# Which of the crystals of space group Imm2 has the wanted minimum direct gap

Which of 8 crystals of space group Imm2 has a minimum direct gap of 0.270 eV, within 0.060 eV? We calculate the minimum direct gap for one candidate at a time with r2SCAN in GPAW. Earlier calculations give the volume per atom for every candidate. These values are collected in the following table.

```
candidate	volume per atom (Å³)
In2B3N5	8.95
AlGaInN3	12.42
SiC	11.33
In5As3P2	27.23
AlIn2P3	23.83
In5As4P	27.79
Zn5Te4Se	27.05
Si2Ge	21.02
```

Earlier results for crystals of space group Imm2 show that those with a larger volume per atom mostly have a smaller minimum direct gap. This guides the choice of the next candidate. Starting with Zn5Te4Se, we get 1.637 eV. This is too high, so the next candidate has a larger volume per atom: In5As4P, with 27.79 Å³. It gives 0.262 eV. The search ends with this crystal, which meets the target after two runs.